## Finding the uniaxial strain along z that gives KMgF3 (cubic perovskite) a wanted pressure

The task: find the uniaxial strain along z at which KMgF3 (cubic perovskite) has a pressure of −0.77 GPa, to within 0.07 GPa. Each run is a PBE calculation in the unnamed code. The choice is limited to +0.6, +1.2, +1.8, +2.4 and +3 %, the only settings at which runs can be made.

We start at +1.8 % and get −1.10 GPa.

So far the result is too low. We know that stretching a crystal lowers the pressure in it, so we move to +1.2 % and get −0.75 GPa.

This is within the tolerance, so the search stops here.